**Setting the biaxial strain in the (001) plane so that Fe2CoPd (P4/mmm) has the required Fermi velocity**

Problem: at which biaxial strain in the (001) plane does the Fermi velocity of Fe2CoPd (P4/mmm) reach 3.257 ×10⁵ m/s, to within 0.008 ×10⁵ m/s? This is answered by calculations with PBE in VASP. Before these calculations, the structures were relaxed with PBEsol. Restrict the search to -1.5, -1, -0.5 and 0 %, since these are the only settings at which runs can be carried out.

A first calculation at 0 % yields 3.319 ×10⁵ m/s.

The first run, at the outermost setting, gave a value that is too high. With that, the search can only move in one direction. Next comes -1 %, with a result of 3.236 ×10⁵ m/s.

With the target between the values at -1 % and 0 %, we take -0.5 % and find 3.275 ×10⁵ m/s.

The search ends without a match. Settings -1 % and -0.5 % sit next to each other and bracket 3.257 ×10⁵ m/s, but both miss the tolerance. Of the two, -0.5 % comes closest with 3.275 ×10⁵ m/s. Interpolating linearly gives an estimate of about -0.73 % for the target.